This entry searches 12 crystals that contain nitrogen for a degree of spin polarisation near the Fermi level of 62 % within 3 %. Each candidate is calculated in turn with LDA (VWN) in FLEUR MaX-R8.1. Before these calculations, all structures had been relaxed with PBEsol. Each candidate with its known mean atomic mass:

```
candidate	mean atomic mass (u)
SmTi2AlN (P4/mmm)	57.42
Fe4N (Pm-3m)	47.48
Er3InN (Pm-3m)	126.12
ZrCrN2 (P-3m1)	42.81
GdN (rock salt)	85.63
GdN (NiAs type)	85.63
ZrTiCr2N4 (P2/m)	37.39
TiCr2MoN4 (P2/m)	37.98
Hf3VN4 (Pm-3m)	80.31
SmGd2AlN (P4/mmm)	101.17
Co3InN (Pm-3m)	61.13
MnAg2N2 (P-3m1)	59.74
```

The candidates are crystals that contain nitrogen. Earlier results for crystals that contain nitrogen indicate that a higher mean atomic mass mostly comes with a higher degree of spin polarisation near the Fermi level, and this guides which candidate is tried.

First candidate: SmGd2AlN, giving 77 %. The next candidate, GdN (rock salt), has a lower mean atomic mass of 85.63 u and gives 63 %. With this result the crystal meets the target of 62 %, after two runs in all.